Which of 13 crystals that contain oxygen has a density of 4.37 g/cm³, within 0.20 g/cm³? The density is calculated with PBE in VASP 6.6.1, one candidate at a time. Each candidate's mean atomic mass is already available. The table shows it:

| candidate | mean atomic mass (u) |
|---|---|
| Na2Nb2O (P4/mmm) | 49.6 |
| Sn2Bi3O3 (R32) | 114.0 |
| Hg5O3 (Im-3m) | 131.4 |
| Mg2WO4 (F-43m) | 42.3 |
| Bi2Te2O3 (P1) | 103.0 |
| Mg2BeSeO2 (Pmmm) | 28.1 |
| B3O4 (I-43d) | 13.8 |
| ZnO (I-43m) | 40.7 |
| Be3PbO (Pm-3m) | 50.0 |
| Hg2O (Cmcm) | 139.1 |
| PbO2 (I4_1/amd) | 79.7 |
| Li2AlO (P-3m1) | 14.2 |
| Ce2HfO6 (P-3m1) | 61.6 |

Among crystals that contain oxygen, those with a higher mean atomic mass mostly have a higher density. We use this trend to choose the next candidate.

First comes Sn2Bi3O3. The calculated density is 8.28 g/cm³.

This is too high. The next candidate should have a lower mean atomic mass. Ce2HfO6, at 61.6 u, gives 8.08 g/cm³.

Since the result is too high, the next choice is B3O4, with a lower mean atomic mass of 13.8 u. The calculation gives 3.45 g/cm³.

A straight line through the last two results puts the target at a mean atomic mass of about 23.3 u. Of the remaining candidates, Mg2BeSeO2 comes nearest, at 28.1 u. It gives 3.10 g/cm³.

Mg2BeSeO2 does not follow the rule of thumb. Its result lies further from the target. The mean atomic mass is clearly not the only factor, and the search goes on. Since the result is too low, the next choice is Na2Nb2O, with a higher mean atomic mass of 49.6 u. The calculation gives 4.32 g/cm³.

This crystal meets the target. No further candidates are needed.